The biaxial strain in the (100) plane required for the mean nearest-neighbour distance of Pt2Si (I4/mmm) to reach 2.4538 Å, within a tolerance of 0.0009 Å, is located by a series of PBEsol runs in SIESTA 5.4.2. Only the settings 0, +1.2, +2.4 and +3.6 % were accessible to the calculations.

A value of 2.4715 Å results from the initial calculation at 0 %. The value from the first run at an extreme setting was found to be too high, which left settings on one side only. +1.2 % was taken next and gave 2.4657 Å. The target is estimated at roughly +3.7 % by a straight line through the last two points. The calculation is performed at the nearest available setting, +3.6 %, giving 2.4541 Å. With this value, the target of 2.4538 Å is reached within the tolerance after three runs, and the search was stopped.